This entry searches 11 crystals of space group P3m1 for a band gap of 2.289 eV, within 0.080 eV. Each candidate is calculated in turn with G0W0@PBE in ABINIT. All calculations start from structures that had been relaxed with LDA.

Each candidate is listed below with its mean atomic mass, which is already known.

```json
[
  {"candidate": "CaZnO2", "mean atomic mass (u)": 34.36},
  {"candidate": "YInN2", "mean atomic mass (u)": 57.94},
  {"candidate": "ScInN2", "mean atomic mass (u)": 46.95},
  {"candidate": "Si3Ge", "mean atomic mass (u)": 39.22},
  {"candidate": "Ga2CS", "mean atomic mass (u)": 45.88},
  {"candidate": "Al2CS", "mean atomic mass (u)": 24.51},
  {"candidate": "GaAlP2", "mean atomic mass (u)": 39.66},
  {"candidate": "LaScO3", "mean atomic mass (u)": 46.37},
  {"candidate": "GaBSbP", "mean atomic mass (u)": 58.32},
  {"candidate": "Cd3Te2Se", "mean atomic mass (u)": 111.90},
  {"candidate": "ScGa2N3", "mean atomic mass (u)": 37.74}
]
```

Earlier results for crystals of space group P3m1 show that a higher mean atomic mass mostly goes with a smaller band gap. This guides the choice of candidates. The first candidate is CaZnO2. Its band gap comes out at 3.061 eV. The result is above the target. The next candidate should have a higher mean atomic mass. ScInN2, at 46.95 u, gives 2.267 eV. This crystal is the one sought. The search ends.